At what pressure is the mean nearest-neighbour distance of ScTaNb2Mn2 (Imm2) equal to 2.615 Å, within 0.003 Å? We answer with revPBE runs in SIESTA. The available settings are limited to 0, 5, 10 and 15 GPa.

Start at 0 GPa: the result is 2.675 Å.

So far the result is too high, and pressure usually brings the atoms closer together. This points to 10 GPa, which gives 2.633 Å.

By a straight line through the last two runs, the target lies at about 14.3 GPa. Running 15 GPa, the closest available, yields 2.615 Å.

This lies within the tolerance, so the search ends after three runs.